### Identifying a crystal of specified mean nearest-neighbour distance among crystals that contain zinc

Calculations with MACE-MPA-0, performed in MACE 0.3.16 for one candidate at a time, are used to find which of 13 crystals that contain zinc has a mean nearest-neighbour distance of 2.68 Å to within 0.02 Å.

For all candidates, the mean atomic mass is available in advance, as shown below.

```
candidate   structure  mean atomic mass (u)
Zn2SiGeAs4         Pc                    66
ZnSnO3           Ibam                    46
MgZnCdSnO4       Pmmm                    48
MgZnO2          Fd-3m                    30
LiZnF3           Cmcm                    26
Y2ZnO4            R3m                    44
Mg3Zn2HgO6         Cm                    42
TiZnCu2S4         I-4                    46
LiZnFe2As2       P4mm                    56
Ca3ZnO4          R-3m                    31
Zn4CdAu2Pt       R-3m                   120
Ca2Zn5O7          R3m                    37
ZnSn2O5          Cmcm                    48
```

Earlier results for crystals that contain zinc show that those with a higher mean atomic mass mostly have a larger mean nearest-neighbour distance. This guides the choice of candidates.

The search begins with LiZnF3, which gives 2.03 Å.

As the result falls short of the target, the next candidate should have a higher mean atomic mass. Zn4CdAu2Pt, at 120 u, is chosen and yields 2.67 Å.

The search among the crystals is therefore complete, with this crystal meeting the target of 2.68 Å.